Lattice parameter a across crystals of space group P6_3/m: searching for a target value

To find which of 9 crystals of space group P6_3/m has a lattice parameter a of 7.57 Å within 0.08 Å, I calculated the lattice parameter a for one candidate at a time with r2SCAN in GPAW. Here are the candidates with their mean atomic mass, which is known beforehand.

| candidate | mean atomic mass (u) |
|---|---|
| V3S4 | 40 |
| BiBr3 | 112 |
| Ge3P4 | 49 |
| BBr3 | 63 |
| Ta3Te4 | 150 |
| Sn3N4 | 59 |
| Ge3N4 | 39 |
| Si3N4 | 20 |
| LaBr3 | 95 |

A rule of thumb from earlier work on crystals of space group P6_3/m: where the mean atomic mass is higher, the lattice parameter a is mostly larger. This guides the choice here.

First up is Ge3N4, with a lattice parameter a of 8.06 Å. To bring the value down, the next candidate needs a lower mean atomic mass. That is Si3N4, with 20 u, which gives 7.62 Å. So this crystal is the one, found after two runs.